### Candidates from crystals of three elements with a target effective hole mass

Which of 11 crystals of three elements has an effective hole mass of 3.3 mₑ, within 0.1 mₑ? The effective hole mass is calculated for one candidate at a time with PBE+D3(BJ) in Quantum ESPRESSO.

Candidates and their minimum direct gap, from prior calculations:

| candidate | structure | minimum direct gap (eV) |
|---|---|---|
| InClO | Pmmn | 2.66 |
| Ga2PBr | R3m | 1.45 |
| Ba3CdF8 | Pm-3m | 4.74 |
| AlBN2 | P-3m1 | 2.14 |
| Sn3Se4S2 | R3 | 0.85 |
| Si3GeO8 | Cmmm | 3.80 |
| Al2PN | P-6m2 | 0.64 |
| NaSbTe2 | P3m1 | 0.50 |
| Bi2TeSe2 | R-3m | 0.53 |
| BiBrO | P4/nmm | 2.37 |
| AlB7P8 | P-6m2 | 0.68 |

The choice follows a trend seen in earlier results for crystals of three elements: where the minimum direct gap is larger, the effective hole mass is mostly larger.

The search starts with Si3GeO8, which gives 1.3 mₑ. The value is below the target, so Ba3CdF8 comes next. Its minimum direct gap, 4.74 eV, is larger, and its result is 3.3 mₑ. This is the crystal sought, and the search ends.